This entry records a search among 13 crystals of space group P6/mmm for an elastic constant C13 of 20.2 GPa, within 5.0 GPa. I run MACE-MPA-0 in MACE for one candidate at a time. For reference, here is the volume per atom of every candidate from earlier calculations.

<table>
<tr><th>candidate</th><th>volume per atom (Å³)</th></tr>
<tr><td>CaZrNi6Si4</td><td>13.6</td></tr>
<tr><td>In2Ni3Au</td><td>17.2</td></tr>
<tr><td>ScZn5</td><td>16.0</td></tr>
<tr><td>Al2Mo</td><td>15.0</td></tr>
<tr><td>CaZn10Cd</td><td>17.4</td></tr>
<tr><td>RhPb</td><td>21.5</td></tr>
<tr><td>HoB2</td><td>11.7</td></tr>
<tr><td>TaCu2</td><td>13.9</td></tr>
<tr><td>KFe2Hg9</td><td>26.2</td></tr>
<tr><td>NbCo6Si6</td><td>11.8</td></tr>
<tr><td>Y3ScB8</td><td>11.5</td></tr>
<tr><td>Cs2Cd3SeN2</td><td>36.0</td></tr>
<tr><td>LaNi3B2</td><td>12.0</td></tr>
</table>

In earlier results for crystals of space group P6/mmm, the volume per atom and the elastic constant C13 mostly move in opposite directions, with a larger volume per atom usually meaning a lower elastic constant C13. This guides my choice.

Starting with Cs2Cd3SeN2, I obtain an elastic constant C13 of 7.7 GPa. To bring the value up I go to a smaller volume per atom: KFe2Hg9 at 26.2 Å³ gives 17.9 GPa. I stopped here, since this crystal fits the target of 20.2 GPa.